We want the biaxial strain in the (001) plane at which TiO2 (Fd-3m) has a band gap of 3.264 eV, to within 0.006 eV. To find it we run PBEsol in FLEUR MaX-R8.1 at several settings. Before these calculations, all structures had been relaxed with LDA. Calculations can be done at 0, +0.75, +1.5 and +2.25 %, and at no other setting.

A first calculation at +1.5 % yields 3.310 eV. Too high, but one point says nothing about the direction. A second run at +0.75 % gives 3.349 eV.

The linear estimate from the two latest results is about +2.38 %. At +2.25 %, the nearest available setting, the result is 3.267 eV. The result lies within the tolerance, and we stop the search at this point.

The runs described above are listed below in the order in which they were made.

| strain (%) | band gap (eV) |
|---|---|
| 1.5 | 3.310 |
| 0.75 | 3.349 |
| 2.25 | 3.267 |